**Determination of the share of Bi replaced by Y at which Bi2SeO2 (I4/mmm) attains a target band gap**

The question addressed was at which share of Bi replaced by Y the band gap of Bi2SeO2 (I4/mmm) attains 0.393 eV, within 0.080 eV. It was answered by LDA calculations performed with VASP. The geometries used were obtained from a preceding relaxation with HSE06. The accessible settings are restricted to 0, 25, 50, 75 and 100 %, and no runs are possible at any other value.

The first run, at 75 %, gave 1.605 eV. With the value above the target and only one run available, a second point was required. At 50 %, 1.339 eV was obtained.

The last step went in the right direction but not far enough. The next run was therefore made further on, at 0 %, and gave 0.382 eV. The tolerance is met, and the search is concluded with three runs in total. By interpolation between the runs, exactly 0.393 eV would be reached at about 0.6 %.

The runs are summarized below in chronological order.

| share replaced (%) | band gap (eV) |
|---|---|
| 75 | 1.605 |
| 50 | 1.339 |
| 0 | 0.382 |